### Finding the strain along [010] under uniaxial stress that gives SnPbSe2 (Amm2) a chosen band gap

At which strain along [010] under uniaxial stress does the band gap of SnPbSe2 (Amm2) come to 0.529 eV, within 0.010 eV? This is answered with calculations using r2SCAN in VASP. The crystal structures had been relaxed with r2SCAN+rVV10 before these calculations. At settings other than -1, 0, +1 and +2 %, no runs could be done.

A first run at 0 % results in 0.610 eV.

Too high so far, and with only one run the direction is not known. A second run at -1 % gives 0.532 eV. This meets the target within the tolerance, which ended the search.